Share of P replaced by As and the bulk modulus of InP (zinc blende)

This section asks one question. What share of P replaced by As gives InP (zinc blende) a bulk modulus of 49.5 GPa, within 0.6 GPa? Runs with PBE in GPAW settle it. The calculations can be done at 0, 25, 50, 75 and 100 % only.

A first run at 25 % gives 58.0 GPa. The result exceeds the target. We need a second point to find the direction. At 0 % we get 61.0 GPa. A straight line through the last two runs reaches the target at about 96 %. The nearest available setting is 100 %. It gives 49.7 GPa. This is close enough to the target of 49.5 GPa. The search stops here.

All runs described above are listed here in order.

| share replaced (%) | bulk modulus (GPa) |
|---|---|
| 25 | 58.0 |
| 0 | 61.0 |
| 100 | 49.7 |